Calculations with WC in SIESTA are used to find the strain along [001] under uniaxial stress at which the minimum direct gap of Sr2In2O5 (Ima2) equals 0.852 eV within 0.007 eV. Geometries come from a prior relaxation with PBE. Runs are restricted to -3, -2, -1 and 0 %, and the search is confined to these settings.

The first run, at 0 %, gives 0.992 eV.
The first run used the setting at one end of the range, and its result was too high. Only settings on one side remain, so the next run used -2 %, which gave 0.910 eV.
By a straight line through the last two runs, the target lies at about -3.4 %. Taking the nearest setting, -3 %, the result is 0.856 eV.
That result is within the tolerance, and the search stops after three runs.